I looked for the pressure at which the density of ZrTiO4 (P-4m2) reaches 5.84 g/cm³, within 0.01 g/cm³, by calculating it with LDA in CP2K. Only 0, 2.5, 5 and 10 GPa can be used as settings.

The first run, at 0 GPa, gives 5.59 g/cm³.

I found the value to be too low. As pressure raises the density, the next setting to try was 2.5 GPa, and it gave 5.65 g/cm³.

A linear estimate from the last two points gives about 10.4 GPa, so I chose the nearest available setting, 10 GPa. This yields 5.84 g/cm³.

That is close enough to the target of 5.84 g/cm³, and no further runs were needed.

I summarize every run from this section in the following table, in the order in which it was made.

```
pressure (GPa),density (g/cm³)
0,5.59
2.5,5.65
10,5.84
```